Pressure as a means of setting the lattice parameter a of Co2NiRuSi8 (Cm)

This page records a search for the pressure that brings the lattice parameter a of Co2NiRuSi8 (Cm) to 12.7405 Å (tolerance 0.0100 Å), using PBEsol as implemented in GPAW 26.7.0. Results can be obtained at 0, 4, 8 and 12 GPa, but not at intermediate or further settings.

The value obtained at 12 GPa, the starting point, is 12.5138 Å. The result up to this point is too low. Given that pressure usually shortens the lattice parameters, the setting 4 GPa is taken next, and it gives 12.6666 Å.

A linear estimate from the last two results places the target near 0.1 GPa, so the next run is made at 0 GPa, yielding 12.7451 Å. This value meets the target within the tolerance, and the search is therefore complete.